We want to find the biaxial strain in the (001) plane at which C (diamond) has a mean nearest-neighbour distance of 1.563 Å, to within 0.002 Å. The calculations use PBE in CP2K. Only the settings -1.6, -0.8, 0, +0.8 and +1.6 % can actually be computed here.

The first run, at 0 %, gives 1.548 Å. So far the result is too low. We know that stretching a crystal usually moves its atoms apart. That points us to +0.8 %, and this run gives 1.555 Å.

Drawing a straight line through the last two results, we expect the target at about +1.71 %. At +1.6 %, the nearest setting we can use, the result is 1.563 Å. That meets the target, so we stop after three runs.